I wanted one of 12 films that contain lithium with a surface energy of 0.511 J/m², within 0.080 J/m². The candidates were calculated one by one with PET-OMat-S+D3(BJ) in UPET 0.3.1. These are the mean nearest-neighbour distance values from earlier calculations, one per candidate:

| candidate | crystal structure | film | mean nearest-neighbour distance (Å) |
|---|---|---|---|
| LiNbO3(11-20) | R3c | 7.7 Å | 1.897 |
| LiMgN(101) | P4_2/mmc | 11.5 Å | 2.078 |
| LiInTe2(11-20) | P3m1 | 4.6 Å | 2.711 |
| LiMgP(10-10) | P-62m | 11.3 Å | 2.491 |
| LiSiNO(100) | Pca2_1 | 13.0 Å | 1.699 |
| LiScS2(11-20) | R-3m | 5.5 Å | 2.454 |
| Li2TiO3(010) | C2/c | 12.8 Å | 1.937 |
| LiTaO3(010) | Cmcm | 3.8 Å | 1.914 |
| LiPN2(110) | I-42d | 6.4 Å | 1.692 |
| Li2ScBiS4(010) | C2/m | 9.5 Å | 2.481 |
| LiGdSe2(11-20) | R-3m | 4.1 Å | 2.554 |
| LiAg3Cl4(100) | C2/m | 12.8 Å | 2.567 |

Looking at earlier results for films that contain lithium, those with a larger mean nearest-neighbour distance tend to have a lower surface energy. I used that to pick candidates.

The first calculation is for LiInTe2(11-20). It gives 0.339 J/m². That's below the target. Next is LiAg3Cl4(100), whose mean nearest-neighbour distance is smaller at 2.567 Å, and it gives 0.491 J/m². This crystal fits 0.511 J/m², which means the search is over after two runs.